Adjusting biaxial strain in the (0001) plane to obtain a given minimum direct gap for HfSeS (P-3m1)

Using VASP with PBEsol0, I determine at which biaxial strain in the (0001) plane the minimum direct gap of HfSeS (P-3m1) is 2.304 eV, to within 0.010 eV. I took the crystal structures from a previous relaxation with PBE+D3(BJ). The set of settings I can compute is fixed to -1.5, 0, +1.5 and +3 %, and no other setting can be checked.

My first calculation is at 0 %, with a result of 2.378 eV.

The value is too high, but I do not yet know the direction. At +1.5 %, I obtain 2.466 eV.

A straight line through the last two runs reaches the target at about −1.3 %. The nearest available setting is −1.5 %, which gives 2.306 eV.

This is close enough to 2.304 eV, so no further run is needed.

The table below lists all runs described above, in the order in which I made them.

```
strain (%)  minimum direct gap (eV)
0                             2.378
1.5                           2.466
−1.5                          2.306
```